**Screening bismuth-doped crystals for a target substitution energy**

We look among 13 bismuth-doped crystals for one with a substitution energy of 1.6 eV, within 0.3 eV. Each candidate is calculated separately with PBEsol in the unnamed code.

Previous calculations have already given the distance to the site's neighbours of all candidates, summarised below.

```
candidate    crystal structure                                                             defect  mean distance to neighbours (Å)
CaWO4                   I4_1/a                                         Bi-doped, cell of 48 atoms                             2.44
HfTaCN                      Cm                                         Bi-doped, cell of 24 atoms                             2.42
CdHgTeS                    R3m                                         Bi-doped, cell of 28 atoms                             2.80
Mg2HfGeO6                   R3                                         Bi-doped, cell of 40 atoms                             2.23
KMgScN2                  P-4m2                                         Bi-doped, cell of 40 atoms                             2.32
AuPdSn8                   C222                                         Bi-doped, cell of 30 atoms                             3.02
NbSiAs                  P4/nmm                                         Bi-doped, cell of 24 atoms                             2.92
Ga4SnSb2Te               I-42m                                         Bi-doped, cell of 32 atoms                             2.73
MgSe                  wurtzite                                         Bi-doped, cell of 72 atoms                             2.83
MgCd2Hg2Te5              I-4m2                                         Bi-doped, cell of 30 atoms                             2.81
Th2SbN2                 I4/mmm  Bi-doped, −2% biaxial strain in the (001) plane, cell of 25 atoms                             3.82
Re3MoTe4S4                 R3m                                         Bi-doped, cell of 48 atoms                             2.74
Cu3Sn                 P6_3/mmc                                         Bi-doped, cell of 24 atoms                             2.82
```

What we know from bismuth-doped crystals is that a larger distance to the site's neighbours tends to come with a lower substitution energy. The choice of candidates follows from this. The first candidate is Bi-doped Mg2HfGeO6, and its substitution energy comes out as 7.8 eV. The value exceeds the target. Next is Bi-doped AuPdSn8, with a larger distance to the site's neighbours, namely 3.02 Å. The calculation gives 0.2 eV. A linear estimate from the last two points suggests a distance to the site's neighbours near 2.87 Å. The closest remaining candidate is Bi-doped MgSe, at 2.83 Å, which gives 3.8 eV. The linear estimate through the last two points is a distance to the site's neighbours of about 2.95 Å. We calculate Bi-doped NbSiAs, whose distance to the site's neighbours of 2.92 Å is closest, and get 1.7 eV. That makes it the crystal we set out to find.